Search for a given surface energy among films that contain tungsten

For 12 films that contain tungsten, the surface energy is calculated successively with r2SCAN in the unnamed plane-wave code until one is found with a value of 0.8 J/m², within 0.1 J/m².

Earlier calculations provide the mean nearest-neighbour distance of each candidate, as listed in the following table.

| candidate | crystal structure | film | mean nearest-neighbour distance (Å) |
|---|---|---|---|
| RuWO4(100) | Cmmm | 13.6 Å | 1.9113 |
| TaWC(11-20) | P3m1 | 4.6 Å | 2.0808 |
| W2SiC(11-20) | P-6m2 | 7.4 Å | 2.1999 |
| WO2(100) | rutile | 10.0 Å | 1.9225 |
| Ti5Ru4W(110) | P4/mmm | 8.6 Å | 2.5925 |
| TiIr2WO8(001) | Immm | 9.8 Å | 1.9367 |
| WGe2(101) | I4/mmm | 15.3 Å | 2.6503 |
| TiWO5(100) | Pmn2_1 | 9.4 Å | 1.7771 |
| WMoN2(11-20) | P3m1 | 4.4 Å | 1.9633 |
| WMo2C3(11-20) | P-6m2 | 8.6 Å | 2.1251 |
| Ta4W(100) | I4/m | 3.6 Å | 2.6555 |
| Ta4WMo5(110) | P4/mmm | 9.0 Å | 2.7066 |

For films that contain tungsten, the mean nearest-neighbour distance and the surface energy have been found to rise together in most cases, which informs the selection of the next candidate. The initial candidate, Ti5Ru4W(110), gives a value of 2.8 J/m². The value lies above the target. The next candidate is therefore WO2(100), with a smaller mean nearest-neighbour distance of 1.9225 Å, and its calculation yields 1.8 J/m². As the result is too high, TiWO5(100) is chosen next, its mean nearest-neighbour distance of 1.7771 Å being smaller. It produces 0.8 J/m². This crystal thus satisfies the condition of the search, which ends here.